Calculations with PBE (GPAW) were used to establish which strain along [010] under uniaxial stress brings the transverse strain of Rb3NaH4 (Pmmm) to 0.09 %, with a tolerance of 0.02 %. Runs are restricted to -1, -0.5, +0.5 and +1 %.

Starting at -1 %, the calculation yields 0.17 %. So far the result is too high, and a crystal that is stretched in one direction usually shrinks across it. The search therefore moves to -0.5 %, where the value is 0.08 %. That is close enough to 0.09 %, and the search concludes after two runs.